The mean nearest-neighbour distance of InS (single layer) depends on the strain along the line at right angles to a shortest lattice vector under uniaxial stress. We look for the setting that gives 2.5149 Å, within 0.0005 Å. Each run uses PBEsol in GPAW 26.7.0. We can run the calculation only at -1.5, -0.75, 0, +0.75 and +1.5 %.

At 0 % the calculation gives 2.5136 Å.
Here stretching a crystal usually moves its atoms apart. Our result is too low, so +1.5 % is the sensible next step. It yields 2.5160 Å.
Fit a straight line to the last two points. It predicts the target at about +0.81 %. At +0.75 %, the nearest setting, we obtain 2.5148 Å.
This lies within the tolerance of the target, so the search ends.